## Adjusting biaxial strain in the (100) plane to reach a target mean nearest-neighbour distance in Al3Ga2As2P3 (Cm)

This search looks for the biaxial strain in the (100) plane that brings the mean nearest-neighbour distance of Al3Ga2As2P3 (Cm) to 2.3968 Å within 0.0040 Å. All runs use PBE in VASP 6.6.1. For now, the runs are limited to the settings -4.5, -3, -1.5 and 0 %.

A first run at -3 % comes out at 2.3653 Å. The value so far is too low. Because stretching a crystal usually moves its atoms apart, the next run uses 0 %, which gives 2.4060 Å. The results at -3 % and 0 % lie on either side of the target. A run at -1.5 %, between them, gives 2.3863 Å. Neither -1.5 % nor 0 % is close enough, although these neighbouring settings give results on either side of 2.3968 Å. Of the two, 0 % is closer, at 2.4060 Å. A linear estimate between them reaches the target at roughly -0.7 %.